### ScAlIn2N4 (R3m): setting the mean nearest-neighbour distance by varying the biaxial strain in the (0001) plane

The question is at which biaxial strain in the (0001) plane the mean nearest-neighbour distance of ScAlIn2N4 (R3m) reaches 2.2041 Å, within 0.0010 Å. This is answered by calculations with PBEsol in VASP 6.6.1. Only a fixed set of settings can be used for the runs, namely -1, -0.5, 0, +0.5 and +1 %.

A first calculation was made at 0 %, giving 2.2099 Å. The value so far is too high. Since stretching a crystal usually moves its atoms apart, the next run uses −0.5 %, which gives 2.2041 Å. That lies within the tolerance, and no further runs were needed.